One at a time, candidates from 11 crystals of three elements are calculated with PBEsol+SOC in GPAW until one shows a minimum direct gap of 1.0 eV, within 0.1 eV. The structures entering these calculations are those obtained earlier by relaxation with PBEsol.

Below, each candidate is listed with its mean atomic mass, which is already known.

\begin{tabular}{lr}
\hline
candidate & mean atomic mass (u) \\
\hline
Al2InAs3 (Imm2) & 65.59 \\
Na2PdC2 (P-3m1) & 35.28 \\
GaAlP2 (R3m) & 39.66 \\
LaGaO3 (cubic perovskite) & 51.33 \\
Ga6AsP5 (P-4m2) & 54.01 \\
Al2InSb3 (Imm2) & 89.01 \\
Zn2SeS (P3m1) & 60.45 \\
Mg2SeS (P3m1) & 39.91 \\
Al2InP3 (Imm2) & 43.62 \\
Si3SnC4 (P-43m) & 31.38 \\
KSnP (P6\_3mc) & 62.93 \\
\hline
\end{tabular}

Among crystals of three elements, a higher mean atomic mass has mostly gone together with a smaller minimum direct gap in earlier results, and the choice of candidates follows this trend.

The calculation for the first candidate, Si3SnC4, yields 1.7 eV. To bring the value down, a crystal with a higher mean atomic mass is needed. Al2InP3, with 43.62 u, gives 1.5 eV. The result is too high. The next candidate therefore has a higher mean atomic mass: Ga6AsP5, at 54.01 u, which gives 1.3 eV. A straight line through the last two results puts the target at a mean atomic mass of about 69.59 u. Among the crystals left, Al2InAs3 comes nearest, with 65.59 u, and it gives 0.9 eV. This crystal meets the target, and the search ends after four runs.